The biaxial strain in the (100) plane at which the density of TaNb5N6 (Pmm2) reaches 9.46 g/cm³ within 0.01 g/cm³ is sought. It is determined by PBEsol calculations with GPAW. Results can be obtained at -1, -0.5, 0, +0.5 and +1 % and at no intermediate or additional settings.

The calculation at +1 % yields 9.39 g/cm³. It is known that stretching a crystal usually lowers its density. With the current value too low, 0 % was therefore chosen next, and 9.52 g/cm³ was obtained. From a straight line through the last two results, the target is expected at about +0.46 %. The run at +0.5 %, the nearest possible, gives 9.46 g/cm³. With this, 9.46 g/cm³ is matched within the tolerance after three runs, and the search is closed.